## The volume per atom of TiCrCN (R3m) as a function of biaxial strain in the (0001) plane, with a search for a target value

Here I determine, with SevenNet-l3i5 calculations in SevenNet 0.13.0, the biaxial strain in the (0001) plane at which TiCrCN (R3m) has a volume per atom of 9.33 Å³ within 0.02 Å³. Runs were possible only at -3, -2, -1 and 0 %, so the answer is limited to these settings.

At 0 %, the first result is 9.43 Å³. So far the result is too high, and stretching a crystal usually gives it more volume. I therefore tried -2 % next and got 9.22 Å³.

A linear estimate from the last two runs puts the target near -1.0 %, so I run at -1 %, the closest available setting. It gives 9.33 Å³. This is within the tolerance, so I stopped after three runs.